We seek the pressure at which NiCuPdSn (F-43m) has a density of 9.95 g/cm³, within 0.03 g/cm³. The calculations use PBE in GPAW. We can run the calculation at 0, 2.5, 5 and 7.5 GPa, and at no other setting.

The search begins at 0 GPa. This gives 9.72 g/cm³. The value so far is too low. We know that pressure raises the density. The next setting is therefore 5 GPa. It gives 10.04 g/cm³. A straight line through the last two runs reaches the target at about 3.6 GPa. The nearest available setting is 2.5 GPa. It gives 9.89 g/cm³. The search ends without a match. Neighbouring settings 2.5 GPa and 5 GPa bracket the target 9.95 g/cm³. Both results lie outside the tolerance. Setting 2.5 GPa comes closest, with 9.89 g/cm³. Interpolating between the two gives about 3.5 GPa.